The question is at which share of Sn replaced by Ge the mean nearest-neighbour distance of Sn3SeS5 (single layer) reaches 2.4674 Å, within 0.0080 Å. I answer it with PBE calculations in GPAW 26.7.0. I can run the calculation at 0, 33.3, 66.7 and 100 % and at no other setting.

My first setting was 100 %, which gives 2.4384 Å. I began at one end of the available settings. The value was too low, so the only settings left to try were on one side, and I continued with 33.3 %. It gave 2.4981 Å.

A straight line through the last two runs reaches the target at about 68 %. The nearest available setting is 66.7 %, which gives 2.4700 Å. The result is within tolerance of the target, so no further runs are needed. Total: three runs.